## Finding the biaxial strain in the (010) plane that gives SnGeSiC (Pm) the wanted volume per atom

The question here is what biaxial strain in the (010) plane brings the volume per atom of SnGeSiC (Pm) to 18.75 Å³, to within 0.02 Å³. Calculations with PET-OMat-S in UPET 0.3.1 answer it. For this check, the available settings are -1.5, -1, -0.5 and 0 %, so the answer has to come from one of those.

At 0 % the result is 18.88 Å³. Stretching a crystal usually gives it more volume. Given that the value is too high, -1 % is the sensible next setting, and it gives 18.64 Å³. A straight line through the last two runs reaches the target at about -0.54 %. The nearest available setting is -0.5 %, which gives 18.76 Å³. Good enough. The search ends here, after three runs in total.

The table below lists every run so far, oldest first.

```
strain (%)  volume per atom (Å³)
0                          18.88
-1                         18.64
-0.5                       18.76
```